This search goes through 10 crystals of space group P-6m2 that contain boron to find one with a formation energy of 0.26 eV/atom, within 0.06 eV/atom. Candidates are calculated one by one with PBEsol, using GPAW 26.7.0.

From earlier calculations, the volume per atom of every candidate is already known:

| candidate | volume per atom (Å³) |
|---|---|
| WMoB4 | 9.0 |
| Zn3Ge3B2C2 | 12.8 |
| VMoB4 | 8.6 |
| VReB4 | 8.8 |
| TaMoB4 | 9.3 |
| CrMoB4 | 8.4 |
| TaVBe2B2 | 9.2 |
| LiCdB2 | 12.1 |
| Hg3Ge3B2C2 | 16.1 |
| Na2TlBC2 | 15.2 |

Among crystals of space group P-6m2 that contain boron, a larger volume per atom mostly goes with a higher formation energy, as earlier results show. We use this to choose among the candidates. Candidate 1 is TaVBe2B2, with a calculated formation energy of -0.59 eV/atom. Too low. Following the rule of thumb, we pick Zn3Ge3B2C2, with a larger volume per atom of 12.8 Å³. The result is 0.67 eV/atom. Linear estimate from the last two results: volume per atom about 11.6 Å³. The nearest remaining candidate, LiCdB2 at 12.1 Å³, gives 0.23 eV/atom. No further crystals need to be checked, because this result is within the tolerance. This crystal is the one that was looked for.